**Tuning the volume per atom of AlB5N6 (Cm) by pressure**

Using PET-OMAD-S in UPET, we looked for the pressure at which the volume per atom of AlB5N6 (Cm) comes to 6.51 Å³, allowing a deviation of 0.01 Å³. The available runs are restricted to 0, 4, 8 and 16 GPa, and intermediate settings were not computed.

The first run, at 0 GPa, gives 6.59 Å³.

So far the result is too high. Because pressure lowers the volume per atom, the search continued with 8 GPa and obtained 6.44 Å³.

From a straight line through the two latest points, the target should lie at about 4.3 GPa. The closest setting, 4 GPa, gives 6.51 Å³.

This is within the tolerance, which ends the search after three runs.